# Which of the crystals that contain manganese has the required volume per atom?

We are given 13 crystals that contain manganese and wish to find one whose volume per atom lies within 0.40 Å³ of 11.79 Å³. The volume per atom is computed for a single candidate at a time, with PET-OMat-S in UPET 0.3.1. We start from the following table, which gives the known mean atomic mass of each candidate.

```
candidate       structure  mean atomic mass (u)
LuScMn2O6           P-3m1                 42.58
Mn2O3                R-3c                 31.57
LuMnRh2           Heusler                108.93
HfMn3Fe3SiGe5          P2                 69.39
Mn6PtIr             P-6m2                 89.62
MnCo5Ni4             P3m1                 58.44
Mn2SiSn             P-6m2                 64.17
Zr3Mn              P4/mmm                 82.15
Li2Mn3CuO8           R-3m                 26.45
LaMnO3               Pnma                 48.37
Mn2TeSe              R-3m                 79.11
MnCoNi3Pt3           Pmm2                109.40
Na6Mn2AsPC2O14         Pm                 23.14
```

In earlier results for crystals that contain manganese, those with a higher mean atomic mass have mostly had a larger volume per atom, so we choose candidates with this in mind.

The first candidate is Mn2SiSn, whose volume per atom comes out at 16.00 Å³. That is too high, so we turn to a crystal with a lower mean atomic mass: Mn2O3, whose mean atomic mass is 31.57 u. It gives 10.82 Å³. A linear estimate from the last two results points to a mean atomic mass of roughly 37.67 u. Among those not yet tried, LuScMn2O6 lies nearest with 42.58 u, and we obtain 11.92 Å³. With this result we have found the crystal sought, and the search ends.